One candidate at a time, revPBE+D3(BJ) calculations in GPAW are used to find which of 10 crystals of space group Cm reaches a band gap of 0.860 eV, to within 0.020 eV. Relaxation of the structures had been done with PBEsol in advance.

The mean atomic mass, already known, is listed for each candidate:

<table>
<tr><th>candidate</th><th>mean atomic mass (u)</th></tr>
<tr><td>Al5Ga2InN8</td><td>31.3</td></tr>
<tr><td>ZnSiO3</td><td>28.3</td></tr>
<tr><td>AlGaIn2N4</td><td>47.8</td></tr>
<tr><td>AlGaAsN</td><td>46.4</td></tr>
<tr><td>Al5Sb2As2P</td><td>55.9</td></tr>
<tr><td>Ga5InAs2P4</td><td>61.4</td></tr>
<tr><td>Cd4Se3S</td><td>89.8</td></tr>
<tr><td>Al5InAs6</td><td>58.3</td></tr>
<tr><td>Al5SbAs3P</td><td>51.2</td></tr>
<tr><td>ZnCd2TeS2</td><td>80.3</td></tr>
</table>

Among crystals of space group Cm, earlier results indicate that a higher mean atomic mass mostly goes with a smaller band gap. The choice of candidates was guided by this. Starting with ZnCd2TeS2, a band gap of 0.895 eV is obtained. Too high. Next is Cd4Se3S, whose mean atomic mass is higher (89.8 u). Result: 0.872 eV. With this result the search ends, since this crystal is the one being looked for.